We looked for the pressure at which the volume per atom of AlWB (Cmcm) comes to 11.34 Å³, allowing a tolerance of 0.01 Å³. Each run used PBEsol in the unnamed code. Bear in mind that we can only look at 0, 0.3, 0.7, 1.5 and 3 GPa, since those are the settings for which runs can be done here.

A first calculation at 1.5 GPa yields 11.41 Å³.

The value so far is too high. Since pressure lowers the volume per atom, the next setting to try is 3 GPa, which gives 11.34 Å³. This is within the tolerance of the target, so the search stops here after two runs.